The question was which of 9 films with (11-20) faces that contain carbon came to an electron affinity of 4.519 eV, within 0.090 eV. Candidates were calculated one after the other with LDA in Quantum ESPRESSO.

The table below records the band gap of the candidates, taken from earlier calculations.

| candidate | crystal structure | film | band gap (eV) |
|---|---|---|---|
| SiGe2C(11-20) | R3m | 3.5 Å | 0.654 |
| Ge3C(11-20) | R3m | 3.6 Å | 0.485 |
| VTl2CS(11-20) | P-6m2 | 3.4 Å | 0.200 |
| Al2CO(11-20) | P-6m2 | 3.4 Å | 2.176 |
| GeSn2C(11-20) | R3m | 5.8 Å | 0.167 |
| SnC(11-20) | wurtzite | 5.3 Å, H-capped | 2.909 |
| Si2Ge5C(11-20) | P3m1 | 9.4 Å | 0.155 |
| Y3C2Br(11-20) | P-3m1 | 7.2 Å | 0.428 |
| NaCNO(11-20) | R3m | 5.2 Å | 4.399 |

For films with (11-20) faces that contain carbon, earlier results showed band gap and electron affinity moving in opposite directions: where the band gap was larger, the electron affinity was mostly smaller. The candidates were chosen accordingly.

The first crystal calculated was SnC(11-20), with a result of 2.264 eV. Below target, so the search went to Si2Ge5C(11-20), whose band gap of 0.155 eV is smaller. Result: 4.669 eV. A linear estimate gave a band gap of about 0.327 eV for the target. Among the remaining crystals, Y3C2Br(11-20) (0.428 eV) came nearest. It gave 2.444 eV. The last two results, joined by a straight line, placed the target near a band gap of 0.173 eV. The nearest candidate left, GeSn2C(11-20) at 0.167 eV, was run next and gave 4.407 eV. Stopped the search after four runs. The results and the search rule placed the band gap of the wanted crystal between 0.155 eV and 0.167 eV. No remaining candidate had a band gap in that range. The closest was GeSn2C(11-20), with 4.407 eV.